We calculate the substitution energy of 8 aluminium-doped crystals with r2SCAN in VASP 6.6.1, one candidate at a time, until one comes within 0.06 eV of -0.39 eV.

For reference, the candidates and their changes in volume per atom from earlier calculations are:

| candidate | crystal structure | defect | change in volume (%) |
|---|---|---|---|
| TiSiC2 | P3m1 | Al-doped, cell of 36 atoms | 0.67 |
| ZnSnSb2 | I-42d | Al-doped, cell of 32 atoms | -1.45 |
| Si3Sn3N8 | C2 | Al-doped, cell of 28 atoms | 1.13 |
| Rh3Pb2Se2 | R-3m | Al-doped, cell of 28 atoms | -1.77 |
| Mg2Zn4Se3S3 | P3m1 | Al-doped, cell of 36 atoms | 1.18 |
| TiSnS4 | I-4 | Al-doped, cell of 30 atoms | -1.34 |
| CdSnB4 | Pmmm | Al-doped, cell of 24 atoms | -2.72 |
| Cd4Te2SeS | R3m | Al-doped, cell of 32 atoms | -0.52 |

Among aluminium-doped crystals, a larger change in volume per atom has mostly gone with a higher substitution energy in earlier results, and the search uses this to choose candidates.

Our first calculation is for Al-doped Mg2Zn4Se3S3, with a result of 1.17 eV. Above target. Going to a smaller change in volume per atom, we calculate Al-doped TiSnS4 (-1.34 %) and get 1.93 eV. This did not go as the rule of thumb suggested: Al-doped TiSnS4 took us further from the target, so there is more to it than the change in volume per atom. We need to come down, so we try Al-doped CdSnB4, whose change in volume per atom of -2.72 % is smaller. The calculation gives -0.60 eV. That is too low, so we move to a crystal with a larger change in volume per atom: Al-doped Rh3Pb2Se2, at -1.77 %. It gives -0.35 eV. This crystal meets the target within the tolerance. The search took four runs in total.